**Screening of films that contain scandium for a target band gap**

Target: a band gap of 1.4 eV, within 0.1 eV, among 12 films that contain scandium. Each candidate is calculated separately with r2SCAN+D3(BJ)-ATM in the unnamed code. Earlier calculations give the following values of the mean nearest-neighbour distance for the candidates.

```
candidate        crystal structure                    film  mean nearest-neighbour distance (Å)
Sc2TaNbO8(010)                Cmmm                   3.5 Å                               2.0049
Sc3AlN4(11-20)                R-3m                   4.6 Å                               2.0559
ScN(001)                 rock salt                   6.8 Å                               2.1926
Y2ScInN4(010)                 C2/m                   8.4 Å                               2.2180
YSc4GaN6(110)                    –  9 Å, Ga at the surface                               2.1632
Sc6TeO12(11-20)                R-3                   9.2 Å                               1.9616
ScInN2(11-20)                 P3m1                   7.1 Å                               2.0587
ScHfTaO6(100)               P4_2nm                   4.8 Å                               1.9121
Sc4InN5(110)                I4/mmm                   9.1 Å                               2.1959
YSc2N3(110)                      –   9 Å, Y at the surface                               2.2124
Sc5As4Se(110)                 I4/m                  18.1 Å                               2.6390
ScVO4(001)                  I4_1/a                   7.9 Å                               1.7840
```

Trend for films that contain scandium from earlier results: larger mean nearest-neighbour distance, mostly smaller band gap. The search follows this trend.

1. Y2ScInN4(010) is taken first. Result: 0.6 eV.
2. The result is too low. ScInN2(11-20), with a smaller mean nearest-neighbour distance of 2.0587 Å, follows and gives 1.6 eV.
3. The result is too high. YSc4GaN6(110), with a larger mean nearest-neighbour distance of 2.1632 Å, follows and gives 0.8 eV.

The closest result was that of ScInN2(11-20), 1.6 eV. By the computed values and the search rule, the wanted mean nearest-neighbour distance lies between 2.0587 Å and 2.1632 Å. The list of untried candidates contains none in this range, and the search ends here without a match.